# Matching a required density of states near the Fermi level among films with (010) faces

The task is to find, among 13 films with (010) faces, one with a density of states near the Fermi level of 0.320 states/eV per atom within 0.010 states/eV per atom. Candidates are calculated one by one with PBEsol in VASP 6.6.1. Each candidate's mean nearest-neighbour distance, as found in earlier calculations, appears in the table below.

| candidate | crystal structure | film | mean nearest-neighbour distance (Å) |
|---|---|---|---|
| NbAl2Ru3(010) | Cmmm | 12.7 Å | 2.5968 |
| PtRhO4(010) | Cmmm | 12.8 Å | 1.9576 |
| CoNi2Si3(010) | – | 10 Å, Co at the surface | 2.2930 |
| ZrRuP(010) | Pnma | 7.7 Å | 2.4619 |
| Pt2SiGe(010) | P2_1/m | 7.3 Å | 2.3967 |
| Pt2TeS(010) | P2_1/m | 5.7 Å | 2.3729 |
| ZrTiC2(010) | Pmmn | 7.2 Å | 1.9436 |
| TiMo(010) | Cmmm | 9.3 Å | 2.6461 |
| W3Si4Ge2(010) | Fmm2 | 6.9 Å | 2.5417 |
| Zn4Ni3Ag(010) | Cmmm | 18.0 Å | 2.4878 |
| W3MoSi8(010) | Cmmm | 11.7 Å | 2.5499 |
| HfNi(010) | Cmcm | 9.7 Å | 2.5969 |
| PtIrSi2(010) | P2_1/m | 7.1 Å | 2.3453 |

Among films with (010) faces, a larger mean nearest-neighbour distance has mostly gone with a higher density of states near the Fermi level in earlier results, and the search uses this as a guide. For the first candidate, HfNi(010), the density of states near the Fermi level comes out as 0.745 states/eV per atom. The result is too high. A crystal with a smaller mean nearest-neighbour distance follows, CoNi2Si3(010) at 2.2930 Å, and gives 0.412 states/eV per atom. To lower the result, a crystal with a smaller mean nearest-neighbour distance is taken: PtRhO4(010) (1.9576 Å). Its result is 0.604 states/eV per atom. The rule of thumb fails for PtRhO4(010), whose result moved away from the target. The mean nearest-neighbour distance does not settle the matter alone. Since the value lies above the target, ZrTiC2(010) is chosen next for its smaller mean nearest-neighbour distance of 1.9436 Å. It yields 0.326 states/eV per atom. Its result meets the target of 0.320 states/eV per atom within the tolerance, and the search among the crystals ends.